### Finding the pressure for a set lattice parameter a in Co4AsC2Cl (P-6m2)

Runs with PBEsol in VASP 6.6.1 determine the pressure at which Co4AsC2Cl (P-6m2) has a lattice parameter a of 2.966 Å, within 0.002 Å. Only the settings 0, 2, 4 and 8 GPa are available for this search.

Starting at 8 GPa, the calculation gives 2.948 Å. So far the result is too low, and pressure usually shortens the lattice parameters. The next run therefore uses 2 GPa and yields 2.974 Å.

By a linear estimate from the last two runs, the target lies at about 3.8 GPa. At the nearest setting, 4 GPa, the result is 2.965 Å. The run at 4 GPa meets the target of 2.966 Å with 2.965 Å, after three runs in all.